Searching crystals of space group I4/mcm that contain iron for a crystal with the wanted lattice parameter a

Which of 8 crystals of space group I4/mcm that contain iron has a lattice parameter a of 6.154 Å, to within 0.050 Å? I answer it with PBEsol in VASP, one candidate after another.

The table below lists the mean atomic mass of each candidate, which is already known.

```
candidate	mean atomic mass (u)
Fe2B	40.83
Zr2Fe	79.43
CaFeF4	28.65
FeSb2	99.79
Fe5SiB2	41.12
FeSi2	37.34
Sc2Fe	48.59
Ti2Fe	50.53
```

Earlier results for crystals of space group I4/mcm that contain iron show that those with a higher mean atomic mass mostly have a larger lattice parameter a, and I use that to guide the choice.

For FeSb2, the first candidate, the lattice parameter a comes out at 6.393 Å. Too high, so I move to a lower mean atomic mass. Zr2Fe has 79.43 u and comes out at 6.177 Å. This lies within the tolerance, so the search ends with this crystal after two runs.